We search 10 crystals that contain oxygen for a density of 5.1 g/cm³, within 0.2 g/cm³. The calculations use PET-OMat-S in UPET. One candidate is done at a time. The mean atomic mass of each candidate is already known:

```
candidate  structure  mean atomic mass (u)
Hg2O           Pn-3m                139.06
Ir3WO8          Immm                 74.04
CdCo2O3         P3m1                 46.38
Zr3HfO8        I-42m                 48.35
GdBi2IO4      P4/mmm                 95.76
ZrV3O8          C2/m                 31.00
WGeO5           I4mm                 48.07
KIO4          I4_1/a                 38.33
SnO2            C2/c                 50.24
CrWO6           P4/n                 41.48
```

In crystals that contain oxygen, the density is mostly higher where the mean atomic mass is higher. Earlier results show this, and we use it to choose.

1. The search begins with GdBi2IO4, whose density is 8.3 g/cm³.
2. The last result is too high. So a crystal with a lower mean atomic mass is next: SnO2, with 50.24 u. It gives 5.0 g/cm³.

The tolerance is met, so this is the crystal we wanted.